### Which of the crystals that contain zinc has the wanted shear modulus

Among 12 crystals that contain zinc, I searched for one with a shear modulus of 105.7 GPa, to within 3.0 GPa, calculating candidates one by one with LDA in the unnamed plane-wave code. The volume per atom of each candidate is known from earlier calculations:

```
candidate            volume per atom (Å³)
Zn5CdSe6 (P3m1)                    22.441
ZnFe2Co4Si (P4/mmm)                10.482
ZnO (wurtzite)                     11.330
Zn5CdS5O (P3m1)                    18.088
ZnCd3Te2Se2 (Cmm2)                 28.386
ZnCr6GeC2 (P4/mmm)                 10.743
Mg2Zn3CdSe6 (P31m)                 23.655
ZnCd2Te2Se (Imm2)                  28.833
Mg4ZnCdSe6 (P3m1)                  24.970
ZnHg2Te3 (Imm2)                    31.013
Zn2Cd4Te4SeS (C2)                  28.206
Zn5CdO6 (P3m1)                     11.934
```

For crystals that contain zinc, earlier results suggest that the shear modulus is mostly lower when the volume per atom is larger. I pick the next candidate with this in mind.

Starting with Zn5CdSe6, I obtain a shear modulus of 26.9 GPa. That is too low, so I take a crystal with a smaller volume per atom: ZnCr6GeC2, with 10.743 Å³. It gives 105.6 GPa. The result is close enough to 105.7 GPa, which makes this the crystal I was after.